## Finding a crystal with a given Young's modulus among crystals of two elements

The aim was to find, among 11 crystals of two elements, one whose Young's modulus is 39 GPa to within 5 GPa, calculating candidates one after another with r2SCAN+D3(BJ) in the unnamed code. Earlier calculations give the formation energy of each candidate, listed below.

| candidate | formation energy (eV/atom) |
|---|---|
| WSe2 (P6_3/mmc) | -0.618 |
| TeSe5 (C2) | -0.002 |
| Te5Se (C2) | -0.002 |
| ZrSe2 (CdI2 type) | -1.578 |
| PtS2 (Pa-3) | -0.255 |
| ZrSe2 (Pca2_1) | -1.453 |
| ThSe3 (P2_1/m) | -1.585 |
| CO2 (rutile) | -1.399 |
| Se2C (rutile) | 0.680 |
| GaSe (P-6m2) | -0.682 |
| TiO2 (I4_1/amd) | -3.342 |

Earlier results for crystals of two elements show that those with a higher formation energy mostly have a lower Young's modulus, which guides the choice among these candidates.

Starting with GaSe, we obtain 49 GPa. Since the result is too high, we chose WSe2, whose formation energy is higher at -0.618 eV/atom, and obtained 95 GPa. Against the rule of thumb, WSe2 took the value further from the target, which shows that the formation energy alone does not decide the outcome. The search went on. Since the result is too high, we chose Se2C, whose formation energy is higher at 0.680 eV/atom, and obtained 6 GPa. This is too low, so we turned to a crystal with a lower formation energy: Te5Se, whose formation energy is -0.002 eV/atom, gives 35 GPa. The result falls within the tolerance, so this is the crystal the search was looking for.